The question addressed here is what biaxial strain in the (100) plane gives W2MoSi6 (C222) a mean nearest-neighbour distance of 2.589 Å, to within 0.003 Å. Each step is a calculation with r2SCAN, carried out in VASP 6.6.1. The available settings are limited to -1.6, -0.8, 0, +0.8 and +1.6 %.

Run 1 is at 0 % and gives 2.559 Å.

It is known that stretching a crystal usually moves its atoms apart. As the value at this point was too low, +1.6 % was chosen next and returned 2.588 Å.

This is within the tolerance of the target, so the search ends here.